### Finding a crystal with a chosen static permittivity among crystals that contain fluorine

The search looks among 10 crystals that contain fluorine for one with a static permittivity of 8, to within 1. Candidates are calculated one after the other with PBE+D3(BJ) in Quantum ESPRESSO 7.5.

The table below lists the minimum direct gap of every candidate, taken from earlier calculations.

```
candidate         minimum direct gap (eV)
CaF2 (fluorite)                       7.5
MgF2 (CdI2 type)                      6.8
CsF (rock salt)                       5.8
NaF (rock salt)                       6.3
AlF3 (ReO3 type)                      8.5
BiTeF (P6_3mc)                        1.4
LiAsNF (R3m)                          2.4
SnF4 (I4/mmm)                         3.3
MgB2F8 (P-3m1)                        8.3
AlOF (Pmmn)                           5.5
```

In earlier results for crystals that contain fluorine, minimum direct gap and static permittivity have mostly moved in opposite directions, a larger minimum direct gap going with a lower static permittivity. This helps decide which candidate to try.

1. The search starts with BiTeF, whose static permittivity comes out as 31.
2. That is too high, so a crystal with a larger minimum direct gap comes next: AlF3, whose minimum direct gap is 8.5 eV. It gives 5.
3. By a linear estimate from the last two results, the target lies near a minimum direct gap of 7.7 eV. The closest remaining candidate is CaF2 (7.5 eV), which gives 8.

With this result the target is met, and the search among the crystals is complete.